Target: a volume per atom of 16.86 Å³ for Si2GeSnO8 (P1), within 0.08 Å³. Calculations with PET-OMat-S in UPET 0.3.1 search over biaxial strain in the (001) plane. The search is limited to runs at -3, -1.5, 0, +1.5 and +3 %.

A first calculation at 0 % yields 17.23 Å³.

The current value is too high. As stretching a crystal usually gives it more volume, the search steps to -3 % and obtains 16.40 Å³.

The last two runs, joined by a straight line, point to about -1.3 %. -1.5 % is the closest available and gives 16.82 Å³.

That is close enough to 16.86 Å³, within tolerance, so no further run is made.